**Screening crystals that contain lutetium by volume per atom**

This search goes through 14 crystals that contain lutetium to find one with a volume per atom of 13.94 Å³, within 0.50 Å³. Candidates are calculated one by one with PBEsol, using VASP.

We already know the mean atomic mass of each candidate. These values are listed here.

```
candidate,structure,mean atomic mass (u)
Lu2MgIn,Heusler,122.27
Lu6AlGaC2,P4/mmm,117.05
LuAgS2,R-3m,86.74
LuScSi2O7,C2/m,35.28
Lu3AlO6,R-3,64.79
CsLu2AsC,P4mm,113.96
Lu2YScO6,R32,57.98
LuMn2Si2,I4/mmm,68.20
LaLuO3,P3m1,72.38
LuTl3,Cu3Au type,197.03
Lu2ZrB6,R-3m,56.22
Sr2LuFeO6,Fm-3m,50.20
Lu3YPt4Sb4,P-43m,156.76
LaLuYScO6,R3,54.37
```

The choice is guided by earlier results for crystals that contain lutetium. In these, the crystals with a higher mean atomic mass mostly also have a larger volume per atom. Candidate 1 is Lu3AlO6, with a calculated volume per atom of 12.33 Å³. This is too low, so the next candidate should have a higher mean atomic mass. We take LaLuO3, whose mean atomic mass is 72.38 u. It gives 14.10 Å³. This result is within the tolerance, so this is the crystal being sought.